### Tuning the volume per atom of TiPt3 (Cu3Au type) by isotropic strain

For TiPt3 (Cu3Au type), the isotropic strain giving a volume per atom of 15.97 Å³, within 0.07 Å³, is located through PBE calculations in the unnamed plane-wave code. Only the following settings are available for runs: 0, +0.6, +1.2, +1.8, +2.4 and +3 %.

The search begins at 0 %, with a result of 15.39 Å³. The current value is too low, and a stretched lattice has more volume per atom. The search therefore moves to +0.6 %. The result there is 15.66 Å³. A straight line through the last two runs reaches the target near +1.29 %. The nearest available setting, +1.2 %, gives 15.95 Å³. That meets the target within the tolerance. The search stops here after three runs.